## A search of crystals that contain magnesium for a given electronic permittivity

We seek, among 12 crystals that contain magnesium, a crystal whose electronic permittivity is 8.837 to within 0.200. Each candidate is calculated in turn using PBEsol in VASP.

The table lists the minimum direct gap of every candidate, taken from earlier calculations.

| candidate | structure | minimum direct gap (eV) |
|---|---|---|
| MgSiP2 | Pna2_1 | 1.80 |
| MgCdS2 | I-42d | 2.10 |
| CaMg2Sb2 | P-3m1 | 1.36 |
| MgAl4HgO8 | F-43m | 2.43 |
| MgZnO2 | I4_1/amd | 3.08 |
| MgC2 | I4/mmm | 3.31 |
| NaMgF3 | cubic perovskite | 6.46 |
| Mg2AlAgSe4 | I-42m | 1.74 |
| Li2MgZrO4 | I-4m2 | 3.26 |
| MgGeO3 | Cmcm | 2.79 |
| MgAl2Se4 | spinel | 1.77 |
| MgHfO3 | R32 | 4.70 |

For crystals that contain magnesium, earlier results indicate that the electronic permittivity is mostly lower where the minimum direct gap is larger. The choice of candidates follows this trend. A first calculation, for MgZnO2, yields an electronic permittivity of 4.191. This is too low, so a crystal with a smaller minimum direct gap is tried next: CaMg2Sb2, whose minimum direct gap is 1.36 eV. It gives 10.737. The line through the two most recent results reaches the target near a minimum direct gap of 1.86 eV. We take MgSiP2 (1.80 eV) and obtain 8.830. The condition is satisfied, and the search is complete after three runs.